The task is to find, among 12 crystals of space group Cmmm, a crystal whose effective electron mass is 0.92 mₑ, with a tolerance of 0.03 mₑ. Each candidate is calculated in turn using PBE in CP2K. The calculations use structures that had previously been relaxed with r2SCAN. Previous calculations provide the band gap of each candidate, and the table below gathers them together.

| candidate | band gap (eV) |
|---|---|
| TaAlO4 | 1.84 |
| YNbO4 | 2.26 |
| TaNbAl2O8 | 1.53 |
| NbBiO4 | 1.37 |
| NbAlO4 | 1.36 |
| YSc2In2N5 | 0.58 |
| La2TaAlO7 | 0.67 |
| Sr2OF2 | 2.87 |
| La2LuTaO7 | 2.97 |
| Pb2OF2 | 1.32 |
| Ca2OF2 | 3.00 |
| Zr2HfPb3S9 | 0.66 |

The choice is guided by earlier results for crystals of space group Cmmm, in which those with a larger band gap mostly have a larger effective electron mass as well. For the first candidate, NbAlO4, the effective electron mass comes out at 0.87 mₑ. Since the value falls short of the target, the next candidate should have a larger band gap. This is TaNbAl2O8, at 1.53 eV, which yields 0.91 mₑ. The result fits the target, so this is the crystal in question. In all, two runs were made.